On the pressure at which ZrGeO3 (I4/m) attains a set minimum direct gap

Target: a minimum direct gap of 2.86 eV for ZrGeO3 (I4/m), within 0.01 eV, reached by adjusting the pressure. Each run is an HSE06@PBE calculation in GPAW 26.7.0. Relaxation of the structures was done earlier, with rev-vdW-DF2, a different method. Runs are restricted to the settings 0, 0.5, 1 and 1.5 GPa.

The search begins at 1.5 GPa, which gives 2.80 eV. The result from the first run, made at one end of the settings, is too low. The search is thus confined to one side, and 0.5 GPa follows. The value obtained is 2.95 eV. A straight line through the two latest results meets the target at about 1.10 GPa. The setting 1 GPa is taken as nearest and gives 2.87 eV. The target is reached within the tolerance, and the search is stopped.